Adjusting the pressure to set the Fermi velocity of TaNbSi2 (R-3m)

The aim was to find the pressure that brings the Fermi velocity of TaNbSi2 (R-3m) to 5.078 ×10⁵ m/s, within a tolerance of 0.010 ×10⁵ m/s, on the basis of PBEsol calculations carried out in GPAW. Runs can be carried out only at 0, 4, 8 and 12 GPa, with no intermediate settings.

The first run, at 0 GPa, gives 4.992 ×10⁵ m/s.
With the first run placed at one end of the range of settings and its result too low, all remaining candidates lie on a single side. Among them, 4 GPa comes next, and it gives 5.081 ×10⁵ m/s.
After two runs, the setting 4 GPa yields 5.081 ×10⁵ m/s, which satisfies the target of 5.078 ×10⁵ m/s.